Screening crystals that contain germanium for a target minimum direct gap

Calculations with HSE06 in VASP 6.6.1 were run on one candidate at a time to find which of 11 crystals that contain germanium had a minimum direct gap of 2.5 eV, within 0.1 eV. Structural relaxation had been done earlier with rev-vdW-DF2, and those structures were used as input.

The table below gives the known mean atomic mass of each candidate.

| candidate | structure | mean atomic mass (u) |
|---|---|---|
| Lu2Ge2Te5 | P-3m1 | 125.91 |
| GeSnS2 | Cmc2_1 | 63.86 |
| YGe2SbSe5 | P3m1 | 83.42 |
| MgGeSn2O6 | R3 | 43.03 |
| GeH4 | C2/c | 15.33 |
| Ge2SeS | Pmc2_1 | 64.07 |
| GeSn2Se3S3 | P3m1 | 71.46 |
| Ge2BiSbS5 | P3m1 | 70.70 |
| GeSb2Se4 | R3m | 90.29 |
| Ge4Se3S | Pm | 69.94 |
| GeF2 | P2_12_12_1 | 36.88 |

Among crystals that contain germanium, a higher mean atomic mass had mostly gone with a smaller minimum direct gap in earlier results, and the choice was guided by this.

The search began with Ge2SeS, whose minimum direct gap came out as 1.5 eV.

The value was too low. The search moved to a lower mean atomic mass with MgGeSn2O6 (43.03 u), which gave 3.2 eV.

The last two results, joined by a straight line, suggested a mean atomic mass of about 51.69 u. The next run was therefore for GeSnS2, at 63.86 u, and gave 1.6 eV.

Outcome of the search: no match. Following the results and the rule used to choose candidates, the mean atomic mass of the wanted crystal was expected to lie between 43.03 u and 63.86 u. No untried candidate was in that window. The closest value, 3.2 eV, came from MgGeSn2O6.